Which strain along [11-20] under uniaxial stress brings the Fermi velocity of WN (WC type) to 6.998 ×10⁵ m/s? We accept results within 0.005 ×10⁵ m/s. Each run is done with the unnamed code at the PBE level. Only the settings -1.5, -0.75, 0, +0.75 and +1.5 % are available for runs.

The first run, at 0 %, gives 6.978 ×10⁵ m/s. The result lies below the target. A second run at -0.75 % should show the direction. It gives 6.999 ×10⁵ m/s. That is within the tolerance of the target. The search ends here.